## Worked example: searching crystals of space group R-3m for a target mean nearest-neighbour distance

Here is a search problem. Which of these 9 crystals of space group R-3m has a mean nearest-neighbour distance of 2.699 Å to within 0.030 Å? We answer it with VASP 6.6.1 at the LDA level, one candidate after another. The table below gives the mean atomic mass of each candidate, which is known beforehand.

<table>
<tr><th>candidate</th><th>mean atomic mass (u)</th></tr>
<tr><td>GaAlSb2</td><td>85.06</td></tr>
<tr><td>Al2SbP</td><td>51.67</td></tr>
<tr><td>Nb5CN4</td><td>53.26</td></tr>
<tr><td>Ti2NiRuSi2</td><td>51.94</td></tr>
<tr><td>Sc4GaN5</td><td>31.96</td></tr>
<tr><td>Sr2NCl</td><td>56.17</td></tr>
<tr><td>ScAlN2</td><td>24.99</td></tr>
<tr><td>Sb2Te3</td><td>125.26</td></tr>
<tr><td>SnPbSe2</td><td>120.96</td></tr>
</table>

This trend holds for crystals of space group R-3m in earlier results: a higher mean atomic mass mostly comes with a larger mean nearest-neighbour distance. It helps us decide which candidate to try.

The first candidate is Sb2Te3. Its mean nearest-neighbour distance comes out as 3.021 Å.

That's above the target. Next is GaAlSb2, whose mean atomic mass is lower at 85.06 u, and it gives 2.828 Å.

The last two results define a straight line that meets the target at a mean atomic mass of around 58.19 u. The nearest remaining crystal is Sr2NCl (56.17 u), which gives 2.689 Å.

This crystal meets the target, and we have found it after three runs.